Finding the share of O replaced by S that gives ZnO (rock salt) the wanted density

Here the target is a density of 5.169 g/cm³ for ZnO (rock salt), within 0.090 g/cm³, and the quantity we vary is the share of O replaced by S. Calculations are done with PBEsol in VASP. Keep in mind that calculations are available only at 0, 25, 50, 75 and 100 %, so the answer has to be one of these settings.

The first run, at 75 %, gives 5.383 g/cm³.

The value is above the target. With only one point we cannot yet tell the direction, so we try 100 %, which gives 5.107 g/cm³.

This is within the tolerance, so the search stops here.